**Tuning the mean nearest-neighbour distance of SiC (P3m1) by shear strain between [0001] and [1-100]**

At what shear strain between [0001] and [1-100] does SiC (P3m1) have a mean nearest-neighbour distance of 1.896 Å, within 0.001 Å? MACE-MPA-0 runs in MACE are used to find out. The available settings are 0, +1.12, +2.25 and +3.38 %, and nothing in between can be run.

Starting at 0 % yields 1.900 Å. Already at an end of the range, the first run gave a value that is too high. That leaves settings on one side only. Next is +1.12 %, which gives 1.896 Å. That is within the tolerance of the target, so the search ends.